Candidates: 11 crystals that contain gold. Target elastic constant C12 73 GPa ± 4 GPa. One calculation per candidate, r2SCAN, GPAW. Volume per atom for each candidate, from earlier calculations:

| candidate | volume per atom (Å³) |
|---|---|
| AuSb2 (fluorite) | 26.7 |
| Au2Bi (cubic Laves) | 21.8 |
| AuBr (rock salt) | 24.0 |
| ZnAu (CsCl type) | 15.8 |
| LiAu (CsCl type) | 15.0 |
| CsAu (CsCl type) | 39.3 |
| AlCd2AuTe4 (I-42m) | 32.4 |
| NaAuSe (P6_3/mmc) | 23.0 |
| AgAu3 (Cu3Au type) | 17.7 |
| Au3Pd (Cu3Au type) | 17.1 |
| LuAuSn (half-Heusler) | 24.0 |

Guide for the search: in earlier results for crystals that contain gold, elastic constant C12 mostly falls as volume per atom rises, a larger volume per atom going with a lower elastic constant C12.

Run 1, NaAuSe: elastic constant C12 99 GPa. Above target. The next candidate, AuSb2, has a larger volume per atom of 26.7 Å³ and returns 74 GPa. Accepted as the crystal looked for. Total: two runs.